Calculations with PBE in the unnamed plane-wave code determine the share of Ga replaced by In at which the lattice parameter a of AlGa3Sb4 (Cm) comes to 15.3138 Å, within 0.0400 Å. Runs are available only at 0, 33.3, 66.7 and 100 %.

Starting at 66.7 % gives a value of 15.0460 Å. Since the value is too low and its trend unknown, the next run goes to 100 % and gives 15.3103 Å. This meets the target of 15.3138 Å within the tolerance, and the search stops after two runs.